A series of r2SCAN+rVV10 calculations with the unnamed plane-wave code was used to identify the pressure at which the density of FeCo3Ge (Cmcm) comes to 8.993 g/cm³, within 0.020 g/cm³. Calculations are available only at the following settings: 0, 2, 4 and 6 GPa.

At 0 GPa, the calculation gives 8.938 g/cm³. Because pressure raises the density, a value that is too low indicates on which side the target lies. The next run was therefore made at 2 GPa and yielded 9.027 g/cm³. Although the target of 8.993 g/cm³ is bracketed by the results at the adjacent settings 0 GPa and 2 GPa, neither result lies within the tolerance. Of the two, 2 GPa comes closest, giving 9.027 g/cm³. Interpolating linearly between them places the target near 1.2 GPa.